### Adjusting biaxial strain in the (11-20) plane to reach a target maximum zone-centre phonon frequency without LO shift in MgZnO2 (P3m1)

At which biaxial strain in the (11-20) plane does MgZnO2 (P3m1) have a maximum zone-centre phonon frequency without LO shift of 568 cm⁻¹, to within 1 cm⁻¹? Calculations with LDA in SIESTA are used to answer this. Runs are possible only at the following settings: 0, +1, +2 and +3 %.

The first run, at 0 %, gives 572 cm⁻¹.

Starting from an end setting gave a result that is too high. The search therefore proceeds in the one direction left open, to +2 %, where the result is 564 cm⁻¹.

The linear estimate through the last two points is about +1.0 %. At +1 %, the nearest setting available, the result is 569 cm⁻¹.

This lies within the tolerance, so the search ends here.